Calculations with PBEsol in VASP are used to find the strain along [0001] under uniaxial stress at which CrSi2 (P6_422) has a density of 5.095 g/cm³. A deviation of up to 0.005 g/cm³ is accepted. Only -1.2, 0, +1.2 and +2.4 % are possible as settings for the runs.

A first run at 0 % gives 5.166 g/cm³. The current result is too high, and stretching a crystal usually lowers its density. The search therefore continues with +1.2 %, which gives 5.131 g/cm³. Drawing a straight line through the last two results puts the target near +2.4 %. The next run is at +2.4 %, the nearest setting available, and gives 5.096 g/cm³. That lies within the tolerance around the target of 5.095 g/cm³. The search stops here.